Among 8 crystals that contain antimony, one with a longitudinal speed of sound of 3.83 km/s, within 0.08 km/s, is wanted. Calculations with PBEsol in Quantum ESPRESSO treat one candidate at a time. The table below lists the mean atomic masses of the candidates, which are already known.

```
candidate           mean atomic mass (u)
B3Sb2As (Imm2)                        58
CaSb2O6 (P-31m)                       42
Ga2InSb3 (Imm2)                      103
SnSb (rock salt)                     120
Nb2FeRuSb2 (P-4m2)                    98
GaAlSb2 (P-4m2)                       85
In3SbP2 (I-4m2)                       88
GaInSb2 (P-4m2)                      107
```

Among crystals that contain antimony, a higher mean atomic mass has in earlier results mostly gone together with a lower longitudinal speed of sound. The search draws on this tendency.

The first candidate is In3SbP2. Its longitudinal speed of sound comes out as 4.21 km/s.

The result exceeds the target. We therefore turn to Ga2InSb3, whose mean atomic mass of 103 u is higher. Its value is 3.85 km/s.

This value is close enough to the target of 3.83 km/s. The search among the crystals ends here.